We search for the biaxial strain in the (0001) plane that brings the density of states near the Fermi level of HfWSiC (R3m) to 0.61 states/eV per atom. The tolerance is 0.01 states/eV per atom. All runs use LDA in GPAW. Before these calculations, the structures had been relaxed with PBEsol. Calculations can be done for -3, -2, -1 and 0 % and for no other setting.

A run at 0 % comes first. It gives 0.42 states/eV per atom.
The first run at an extreme setting gave a value that was too low. This leaves settings on one side only. We therefore try -2 %. The result is 0.56 states/eV per atom.
A linear estimate from the last two runs points to about -2.7 %. We run at -3 %, the closest setting available. The result is 0.61 states/eV per atom.
This result meets the target. The search stops after three runs.